## Screening crystals of space group P4/mmm for a target formation energy

Which of 12 crystals of space group P4/mmm has a formation energy of -0.62 eV/atom, within 0.10 eV/atom? The formation energy is calculated for one candidate at a time with LDA in Quantum ESPRESSO 7.5.

The table below lists the mean nearest-neighbour distance of each candidate, taken from earlier calculations.

| candidate | mean nearest-neighbour distance (Å) |
|---|---|
| CaZrSeO2 | 2.33 |
| La2ScFeO6 | 2.06 |
| AlCo2Mo | 2.45 |
| Al2Ir | 2.53 |
| AlCu2Mo3 | 2.61 |
| Ti2PtW | 2.68 |
| HfTaSi2 | 2.57 |
| Ta3AlRu2 | 2.71 |
| Ba2ZrTiO6 | 2.16 |
| HfTiCO | 2.17 |
| TiNbN2 | 2.13 |
| ZnPt5Si | 2.51 |

Among crystals of space group P4/mmm, a larger mean nearest-neighbour distance has mostly gone with a higher formation energy in earlier results, and the search uses this as a guide.

The first candidate is HfTiCO, with a formation energy of -1.92 eV/atom. The next candidate, CaZrSeO2, has a larger mean nearest-neighbour distance (2.33 Å), as the last result was too low. It gives -2.72 eV/atom. The result for CaZrSeO2 moved away from the target, against the rule of thumb, so the mean nearest-neighbour distance is not all that counts. The search continues. For Ta3AlRu2, chosen for its larger mean nearest-neighbour distance of 2.71 Å after a result that was too low, the calculation gives -0.23 eV/atom. From a linear estimate through the last two results, the target lies near a mean nearest-neighbour distance of 2.65 Å. The closest remaining candidate is Ti2PtW, at 2.68 Å, which gives -0.58 eV/atom. Since the result falls within the tolerance of the target, this crystal is the answer and the search ends.